For CsAgF3 (I4/mcm), I want to know at which biaxial strain in the (001) plane the density equals 5.52 g/cm³ to within 0.01 g/cm³. I run SIESTA 5.4.2 with vdW-DF-cx at a series of settings to find out. I can only run calculations at the following settings: 0, +0.8, +1.6 and +2.4 %.

My first calculation was at +0.8 %. The result is 5.63 g/cm³. The value so far was too high. Since stretching a crystal usually lowers its density, I moved to +1.6 %, on the side this points to, and obtained 5.58 g/cm³. On a linear estimate through the last two runs, the target lies at about +2.56 %. I used +2.4 %, the nearest available, and obtained 5.52 g/cm³. Since this is within the tolerance, no further runs were needed.